The aim is to find the share of N replaced by P at which the lattice parameter a of ZrN (rock salt) reaches 4.59 Å, within 0.01 Å, using PBE calculations in Quantum ESPRESSO 7.5. At present, the calculations can be carried out at 0, 6.25, 12.5 and 25 % only.

A first run at 25 % comes out at 4.80 Å. Starting from an end setting gave a result that is too high. The search therefore proceeds in the one direction left open, to 6.25 %, where the result is 4.64 Å. Next, 0 % is chosen as the setting nearest to 0.4 %, where a straight line through the last two runs meets the target. It gives 4.59 Å. This lies within the tolerance, so the search ends here.

All of the runs mentioned above appear in the following table, in the order they were carried out.

```
share replaced (%)  a (Å)
25                   4.80
6.25                 4.64
0                    4.59
```